Finding a crystal with a wanted maximum zone-centre phonon frequency without LO shift among crystals of three elements

Which of 8 crystals of three elements has a maximum zone-centre phonon frequency without LO shift of 383.4 cm⁻¹, within 40.0 cm⁻¹? The maximum zone-centre phonon frequency without LO shift is calculated with PBE in VASP 6.6.1, one candidate at a time. Known for all candidates is the mean atomic mass, listed here:

| candidate | mean atomic mass (u) |
|---|---|
| TiSi3O8 (C2/m) | 21.7 |
| TiSi2O6 (C222) | 22.2 |
| YInAg (I4mm) | 103.9 |
| Mg2SeS (R3m) | 39.9 |
| Zn4Se3S (Pm-3m) | 66.3 |
| SiGeO4 (P6_3) | 27.5 |
| LiMgSn (half-Heusler) | 50.0 |
| AlIn3O6 (R3) | 46.7 |

Earlier results for crystals of three elements link mean atomic mass and maximum zone-centre phonon frequency without LO shift: where the mean atomic mass is higher, the maximum zone-centre phonon frequency without LO shift is mostly lower. This rule guides the search.

1. First up is SiGeO4, with a result of 1154.2 cm⁻¹.
2. Too high, so the search moves to a higher mean atomic mass. Zn4Se3S, at 66.3 u, gives 176.9 cm⁻¹.
3. The last two results, joined by a straight line, suggest a mean atomic mass of about 58.1 u. Among the remaining crystals, LiMgSn at 50.0 u is closest. It gives 371.4 cm⁻¹.

This crystal meets the target within the tolerance, which ends the search.